The task is to find, among 15 crystals that contain zinc, a crystal with a band gap of 2.77 eV within 0.10 eV. We calculate one candidate after another with PBE, using CP2K 2026.2. The calculations use crystal structures that we relax beforehand with LDA. Before the search, we collect the known mean atomic mass of every candidate in a table.

| candidate | structure | mean atomic mass (u) |
|---|---|---|
| MgZnO2 | R-3m | 30.42 |
| ZnAlGaO4 | R3m | 32.30 |
| Zn4WO7 | F-43m | 46.45 |
| ZnIn2SiO6 | I4/m | 41.91 |
| Zn5TeS4 | I-4m2 | 58.27 |
| ZnCo2Ag | C2/m | 72.78 |
| InGaZnO4 | R3m | 44.85 |
| MgZn2S3 | Imm2 | 41.87 |
| Mg3Zn4CdS8 | Pm | 43.96 |
| ZnCo2Au | C2/m | 95.05 |
| CsZnBAsPO8 | P1 | 34.08 |
| MnZn2Ni | P4/mmm | 61.10 |
| Zn2SiO4 | I-42m | 31.83 |
| Zn2AlGa2InO8 | Pm | 38.57 |
| ZnS | R3m | 48.72 |

For crystals that contain zinc, earlier results link a higher mean atomic mass to a smaller band gap in most cases, and this guides the choice. We begin the search with Zn2AlGa2InO8. Its band gap comes out as 1.63 eV. To raise the result, we look for a crystal with a lower mean atomic mass. MgZnO2, at 30.42 u, gives 2.82 eV. We reach the target with MgZnO2, which gives 2.82 eV, after two runs in total.